We search 11 crystals of two elements for a density of 9.18 g/cm³, allowing 0.40 g/cm³. The candidates are calculated one after another with PBE, using VASP 6.6.1.

The following table gives the known mean atomic mass for each candidate.

```
candidate         mean atomic mass (u)
Cs3Ga (P-3m1)                   117.11
IrP (CsCl type)                 111.60
BaB5 (P6/mmm)                    31.90
AsTe2 (C2/m)                    110.04
TaSi2 (P6_3/mmc)                 79.04
W3O (Pm-3n)                     141.88
CdTe (P4/mmm)                   120.00
RbAs2 (Cmcm)                     78.44
BF (Cmcm)                        14.90
Ta3S4 (C2/m)                     95.87
Si3S2 (I4/mmm)                   29.68
```

The choice is guided by earlier results for crystals of two elements, in which a higher mean atomic mass mostly comes with a higher density. First, RbAs2 is calculated. The result is 1.87 g/cm³. This is too low, so the next candidate should have a higher mean atomic mass: W3O, with 141.88 u. It gives 16.13 g/cm³. From a straight line through the two latest results, we expect the target near a mean atomic mass of 110.96 u. The nearest remaining candidate is IrP, with 111.60 u, which gives 13.45 g/cm³. To bring the value down, we pick a crystal whose mean atomic mass is lower: TaSi2, at 79.04 u. The result is 8.55 g/cm³. A linear estimate based on the last two results points to a mean atomic mass of about 83.23 u. We take Ta3S4, whose mean atomic mass of 95.87 u is closest among those left, and get 9.10 g/cm³. This is the crystal we were looking for, so the search ends here.